Let us ask at what biaxial strain in the (0001) plane the minimum direct gap of GaBO3 (R-3c) equals 4.748 eV, allowing a tolerance of 0.040 eV. The answer comes from calculations with r2SCAN, made in VASP. Calculations are available only at the following settings: -2.4, -1.2, 0, +1.2 and +2.4 %.

At -1.2 %, the starting point, the result is 5.182 eV.

Too high, then. To learn which way the value moves, a second run is made at 0 %, yielding 4.983 eV.

Drawing a straight line through the last two results, we expect the target at about +1.4 %. The closest setting we can use is +1.2 %. It gives 4.752 eV.

With this result inside the tolerance, the search is complete. It took three runs.